### A crystal with the target minimum direct gap among crystals of space group Pnma

Which of 10 crystals of space group Pnma has a minimum direct gap of 1.152 eV, within 0.100 eV? To answer this, I calculated the minimum direct gap of one candidate after another with PBE+D3(BJ) in SIESTA. For all candidates, the mean atomic mass is known beforehand. The values are listed below.

| candidate | mean atomic mass (u) |
|---|---|
| CaF2 | 26 |
| Sb2S3 | 68 |
| Bi2Se3 | 131 |
| SbSI | 94 |
| Sb2Se3 | 96 |
| Sb2Te3 | 125 |
| Bi2S3 | 103 |
| CaH2 | 14 |
| Bi2Te3 | 160 |
| CdSnO3 | 56 |

I picked the next candidate using a trend seen in earlier results for crystals of space group Pnma, where those with a higher mean atomic mass mostly have a smaller minimum direct gap.

For the first candidate, CaH2, the calculation gives 3.785 eV.

To bring the result down, I turned to Sb2S3, which has a higher mean atomic mass of 68 u. Its result is 1.214 eV.

This crystal is therefore the one I was looking for.